For CdF2 (fluorite), we want a band gap of 5.102 eV (within 0.010 eV) and ask which pressure gives it. Calculations with HSE06@PBE in GPAW were used to find out. The structures we used were relaxed beforehand with a different method, PBEsol. The runs were limited to 0, 2.5, 5 and 10 GPa, so no other settings were available to us.

We started at 5 GPa and got 5.247 eV.

Since this is too high and we do not yet know which way the value changes, we also ran 10 GPa, which gives 5.370 eV.

From a straight line through the last two runs we expect the target at about -0.9 GPa. The nearest setting is 0 GPa, giving 5.097 eV.

This is close enough to 5.102 eV, and we are done after three runs.